At which biaxial strain in the (001) plane does the density of BaFeCoAs2 (I-4m2) reach 6.86 g/cm³, within 0.01 g/cm³? Calculations with PBE in VASP 6.6.1 answer this. Only the values -2, -1, 0, +1 and +2 % can be sampled in the calculations.

The starting point is −1 %. It gives 6.79 g/cm³. The value so far is too low. We know that stretching a crystal usually lowers its density. The next run therefore used −2 %. It gave 6.86 g/cm³. This value is close enough to the target. The search is complete after two runs.